We screened 13 gallium-doped crystals that contain nitrogen for a change in volume per atom of 1.0 %, within 0.2 %, by calculating one candidate at a time with PET-OMat-S in UPET 0.3.1.

Earlier calculations had provided the distance to the site's neighbours for every candidate, as summarised in the following table.

```
candidate   crystal structure                      defect  mean distance to neighbours (Å)
Al6C3N2                  R-3m  Ga-doped, cell of 44 atoms                             1.95
Zr3Ge3N8                   C2  Ga-doped, cell of 28 atoms                             2.04
YScIn2N4                 R-3m  Ga-doped, cell of 32 atoms                             2.27
MgSiN2                 Pna2_1  Ga-doped, cell of 32 atoms                             1.93
HgSiN2                    R3m  Ga-doped, cell of 28 atoms                             1.85
ZrSi2Ge3N8               Imm2  Ga-doped, cell of 28 atoms                             2.08
Ge2SiN4                   R3m  Ga-doped, cell of 28 atoms                             1.93
Sn3N4                  P6_3/m  Ga-doped, cell of 28 atoms                             1.95
Zn3N2                    Ia-3  Ga-doped, cell of 40 atoms                             2.02
KLiSnN2                 P-4m2  Ga-doped, cell of 30 atoms                             2.04
ZnSiN2                    R3m  Ga-doped, cell of 28 atoms                             1.86
InAlN2                   P3m1  Ga-doped, cell of 36 atoms                             2.04
SiGeN2O                    Cm  Ga-doped, cell of 30 atoms                             1.89
```

Previous results on gallium-doped crystals that contain nitrogen showed the distance to the site's neighbours and the change in volume per atom mostly moving in opposite directions, those with a larger distance to the site's neighbours having a smaller change in volume per atom. This guided the search.

1. The calculation for Ga-doped KLiSnN2, the first candidate, yielded -1.8 %.
2. This result was too low, so a crystal with a smaller distance to the site's neighbours was taken next: Ga-doped ZnSiN2, with 1.86 Å, gave 1.0 %.

This value fell within the tolerance, so the crystal was accepted and the search was concluded.